## Density of states near the Fermi level of crystals of the Cu3Au type: screening for a target value

A crystal with a density of states near the Fermi level of 0.31 states/eV per atom (tolerance 0.04 states/eV per atom) is sought among 11 crystals of the Cu3Au type. Each candidate is calculated in turn, using AM05 in VASP 6.6.1. Earlier calculations give the volume per atom of all candidates. They are collected in the following table.

\begin{tabular}{lr}
\hline
candidate & volume per atom (Å³) \\
\hline
MnNi3 & 10.72 \\
TaCo3 & 11.49 \\
MnPt3 & 14.41 \\
CoPt3 & 13.92 \\
YAl3 & 18.73 \\
ScAl3 & 16.86 \\
GaIr3 & 14.02 \\
HfRh3 & 14.61 \\
Al3Co & 13.30 \\
YNi3 & 13.64 \\
NiPt3 & 13.88 \\
\hline
\end{tabular}

Earlier results for crystals of the Cu3Au type show that those with a larger volume per atom mostly have a lower density of states near the Fermi level. This trend, which holds for crystals of the Cu3Au type, was used to guide the choice. Starting with TaCo3, a density of states near the Fermi level of 1.01 states/eV per atom is obtained. Too high. Next is HfRh3, whose volume per atom is larger (14.61 Å³). Result: 0.88 states/eV per atom. The value exceeds the target. A larger volume per atom is chosen, that of ScAl3 (16.86 Å³), giving 0.33 states/eV per atom. This crystal is the one sought, and the search ends here.